The strain along [010] under uniaxial stress giving ReW3 (Immm) a Fermi velocity of 6.694 ×10⁵ m/s (within 0.004 ×10⁵ m/s) is sought. Each run uses SCAN in VASP. Crystal structures were relaxed with r2SCAN before these calculations. Runs are available only at -1.6, -0.8, 0, +0.8 and +1.6 %.

Run 1, at -0.8 %: 6.732 ×10⁵ m/s. Above target, direction unknown from one point. Second run at 0 % gives 6.712 ×10⁵ m/s. From a linear fit to the last two runs, target near +0.72 %. Closest setting +0.8 % gives 6.695 ×10⁵ m/s. This is within the tolerance around the target of 6.694 ×10⁵ m/s, so the search ends here after three runs.